## Effect of biaxial strain in the (001) plane on the bulk modulus of SrS (rock salt)

We want the biaxial strain in the (001) plane at which SrS (rock salt) has a bulk modulus of 43.98 GPa, to within 0.70 GPa. The runs below use PBEsol in Quantum ESPRESSO. Keep in mind that the calculations are available at 0, +1.2, +2.4 and +3.6 % and at no other settings.

A first calculation at 0 % returns 53.34 GPa.

Starting from an extreme setting, the first result was too high. Settings on that side are exhausted by definition, so we move inward to +2.4 %. The result there is 44.32 GPa.

That result is close enough to the target, and the search ends.